I ask at which share of Pd replaced by Au the maximum zone-centre vibration frequency of Pd (fcc) reaches 175.7 cm⁻¹, within 4.0 cm⁻¹, and answer this with PBEsol calculations in Quantum ESPRESSO. I could only run calculations at 0, 25, 50, 75 and 100 %, so the answer is restricted to these settings.

I start at 50 % and obtain 196.3 cm⁻¹. The value so far exceeds the target. To find the right direction, I make a second run at 75 % and find 175.2 cm⁻¹. The result agrees with 175.7 cm⁻¹ within the tolerance, which concluded the search. In total I made two runs.